This section looks at the mean nearest-neighbour distance of LaCo2B2 (I4/mmm). We look for the biaxial strain in the (001) plane where it equals 2.158 Å, within 0.001 Å. All runs use LDA in CP2K. The runs are limited to -0.8, 0, +0.8 and +1.6 %.

We begin with a run at 0 %. It gives 2.167 Å.
The value so far is too high. We know that stretching a crystal usually moves its atoms apart. So the next run used −0.8 %. It gave 2.158 Å.
That is close enough to the target of 2.158 Å. The search stops here.